We want the volume per atom of MgZn5O6 (P-3m1) to come to 9.613 Å³, within 0.006 Å³, and ask which strain along [11-20] under uniaxial stress achieves this. The answer comes from PET-OMAD-S calculations in UPET. Only the settings -3, -2, -1 and 0 % are open to calculation, and no values in between can be tried.

At 0 %, the starting point, the result is 9.654 Å³. So far the value is too high. Physics gives a clear hint here: stretching a crystal usually gives it more volume. Following that hint, we move to -2 % and obtain 9.576 Å³. A straight line through the last two runs reaches the target at about -1.1 %. The nearest setting available is -1 %, which gives 9.614 Å³. This meets the tolerance, and no further runs are needed.